For H3C8N2O2 (P2_1), we search for the pressure that gives a density of 1.95 g/cm³, with a tolerance of 0.02 g/cm³. The calculations use rVV10 in Quantum ESPRESSO. Runs can only be done at the following settings: 0, 1.5, 4.5 and 6 GPa.

Our starting point is 0 GPa, with a result of 1.70 g/cm³.
The result so far is too low. Since pressure raises the density, the next run uses 1.5 GPa, which gives 1.81 g/cm³.
The linear estimate from the last two runs is about 3.4 GPa. At 4.5 GPa, the nearest available setting, we get 1.96 g/cm³.
That is close enough to 1.95 g/cm³, and the search ends after three runs.

To keep track of what was done, the runs are summarised here in the order they were made.

| pressure (GPa) | density (g/cm³) |
|---|---|
| 0 | 1.70 |
| 1.5 | 1.81 |
| 4.5 | 1.96 |